Using PET-OMat-S in UPET, I search for the biaxial strain in the (001) plane that gives Li4GeO4 (P-1) a density of 3.071 g/cm³, with a tolerance of 0.008 g/cm³. Runs are possible at -2, -1, 0, +1 and +2 %, and at no settings outside this list.

Starting at 0 %, I get 2.991 g/cm³.

The value so far is too low. Since stretching a crystal usually lowers its density, I moved to -1 %, which gave 3.034 g/cm³.

A straight line through the last two runs reaches the target at about -1.9 %. The nearest available setting is -2 %, which gives 3.077 g/cm³.

The value is within the tolerance, which completes the search in three runs.